Among 12 crystals that contain strontium, the aim is to find one with a Young's modulus of 105.29 GPa, within 6.00 GPa. The Young's modulus is calculated with rigid-ion Morse in LAMMPS 22 Jul 2025, one candidate at a time. The mean nearest-neighbour distance of every candidate is known from earlier calculations. The following table collects these values.

| candidate | structure | mean nearest-neighbour distance (Å) |
|---|---|---|
| Sr3ZrTi2O9 | Cmmm | 2.1223 |
| Ba2SrZr2SnO9 | Cmmm | 2.2367 |
| SrZrO3 | Pnma | 2.1952 |
| SrCaO2 | P4/nmm | 2.4091 |
| Ba3SrZr2O8 | Amm2 | 2.2486 |
| Sr3MgO4 | P4/mmm | 2.3547 |
| SrO | rock salt | 2.5726 |
| SrGeO3 | cubic perovskite | 2.0725 |
| Ba2SrO3 | Cmcm | 2.6640 |
| SrCa4O5 | C2/m | 2.3861 |
| BaSrTiO4 | I4mm | 2.1627 |
| SrCaTiSnO6 | P4mm | 2.1135 |

Earlier work on crystals that contain strontium links the mean nearest-neighbour distance to the Young's modulus inversely. Where the mean nearest-neighbour distance is larger, the Young's modulus mostly falls. This guides the selection. The search starts with SrGeO3, which gives 280.05 GPa. The result is above the target. Moving to a larger mean nearest-neighbour distance leads to SrO, whose mean nearest-neighbour distance is 2.5726 Å. The calculation gives 105.48 GPa. At 105.48 GPa, the value for SrO is close enough to 105.29 GPa. The search is complete after two runs.